Calculations with SevenNet-0+D3(BJ) in SevenNet 0.13.0 serve to establish the biaxial strain in the (001) plane at which Ga5In2N7 (I-4m2) attains a mean nearest-neighbour distance of 2.002 Å, within 0.001 Å. The available runs are restricted to the settings -1.6, -0.8, 0, +0.8 and +1.6 %.

Starting at 0 %, the calculation returns 1.993 Å. As the current value is too low and stretching a crystal usually moves its atoms apart, the search moves to +0.8 %. The result there is 1.998 Å. A linear estimate from the last two runs places the target near +1.44 %. The closest setting available, +1.6 %, yields 2.002 Å. This lies within the tolerance, and the search is complete after three runs.

Listed in chronological order, the runs were as follows.

```
strain (%)  mean nearest-neighbour distance (Å)
0                                         1.993
0.8                                       1.998
1.6                                       2.002
```